Goal: find the strain along [010] under uniaxial stress at which the band gap of ZrHfO4 (Pc) reaches 3.882 eV, within 0.005 eV. Calculated with LDA in SIESTA 5.4.2. Settings are limited to -2, -1, 0, +1 and +2 %. Other values cannot be run.

Started at 0 %. Result: 3.857 eV. Value too low so far. Direction unknown, so tried +2 %. Got 3.805 eV. By a straight line through the last two points, the target lies at about -1.0 %. The run at -1 %, the closest setting available, gives 3.883 eV. This meets the target of 3.882 eV. Done after three runs.

All runs so far, in the order they were made:

| strain (%) | band gap (eV) |
|---|---|
| 0 | 3.857 |
| 2 | 3.805 |
| -1 | 3.883 |